We need the strain along [001] under uniaxial stress that brings the volume per atom of HfSiGe2O8 (Pmmm) to 10.189 Å³, within 0.006 Å³. Runs are made with SevenNet-0 in SevenNet. Results can be obtained only for 0, +0.5, +1 and +1.5 %.

First run, at +1.5 %: 10.228 Å³.

It is known that stretching a crystal usually gives it more volume. The value is too high, so +1 % is the next setting. It gives 10.189 Å³.

That meets the target of 10.189 Å³ within the tolerance. No further runs are needed.